This section asks which pressure gives AgBiNCl (R3m) a volume per atom of 19.13 Å³, within 0.03 Å³, and answers it with rev-vdW-DF2 calculations in VASP 6.6.1. Calculations can be done at 0, 0.5, 1, 1.5 and 2 GPa and at no other setting.

The first value, obtained at 0 GPa, is 19.53 Å³. It is known that pressure lowers the volume per atom. With the current value too high, the search continues at 1 GPa, which yields 19.26 Å³. The last two runs, joined by a straight line, point to about 1.48 GPa. At 1.5 GPa, the nearest setting available, the result is 19.12 Å³. This agrees with 19.13 Å³ to within the tolerance, and the search is complete.